The task is to find the thickness of a hydrogen-capped film with (10-10) faces at which the band gap of SiC (wurtzite) reaches 2.52 eV, within 0.02 eV. Each run is a PBE calculation in Quantum ESPRESSO. The crystal structures were relaxed beforehand with a different method, PBEsol. The set of permitted settings is limited to 8, 10.7, 13.3 and 16 Å.

The first run, at 13.3 Å, gives 2.62 eV.
Too high, but a single run cannot show which way to move. The second run, at 10.7 Å, yields 2.75 eV.
The last step went the wrong way. The next run is at 16 Å, on the other side, and gives 2.53 eV.
That lies within the tolerance, which ends the search.